Which of 12 crystals of space group C2/m has a minimum direct gap of 2.06 eV, within 0.08 eV? We calculate the minimum direct gap one candidate at a time with LDA in FLEUR. Before the calculations, the structures were relaxed with PBEsol.

We already have the mean atomic mass for each crystal, listed below.

| candidate | mean atomic mass (u) |
|---|---|
| Hf2GeSnO8 | 56.4 |
| Mg3ZnS4 | 33.3 |
| KHgS | 90.6 |
| ScAlInN3 | 38.1 |
| KHgTe | 122.4 |
| Sc4InN5 | 36.5 |
| Mg5CdO6 | 27.5 |
| KY2AgO4 | 48.6 |
| Ti2Ag5F13 | 44.1 |
| Mg3ZnSe4 | 56.8 |
| Bi4PIO4 | 105.8 |
| BaSn2PbS4 | 88.8 |

Among crystals of space group C2/m, mean atomic mass and minimum direct gap mostly move in opposite directions: a higher mean atomic mass tends to mean a smaller minimum direct gap. This guides our choice.

1. For Mg3ZnSe4, the first candidate, the minimum direct gap is 0.98 eV.
2. The value is below the target. We move to a lower mean atomic mass and try Mg5CdO6 (27.5 u), which gives 2.87 eV.
3. Fitting a straight line to the last two results points to about 40.1 u in mean atomic mass. Among those left, ScAlInN3 is nearest with 38.1 u. Its result is 2.00 eV.

The result meets the target of 2.06 eV, so this is our crystal.